Goal: find the pressure at which the mean nearest-neighbour distance of KTi2BiO6 (P4/mmm) reaches 2.0868 Å, within 0.0020 Å. Calculated with r2SCAN in VASP. The available settings are 0, 2.5, 5 and 10 GPa. Nothing in between can be run.

First calculation at 0 GPa gives 2.0957 Å. The result is too high. From physics, pressure usually brings the atoms closer together. So the search goes to 5 GPa. It gives 2.0785 Å. From a straight line through the last two results: about 2.6 GPa. Nearest setting, 2.5 GPa, gives 2.0869 Å. Close enough to 2.0868 Å. Search done after three runs.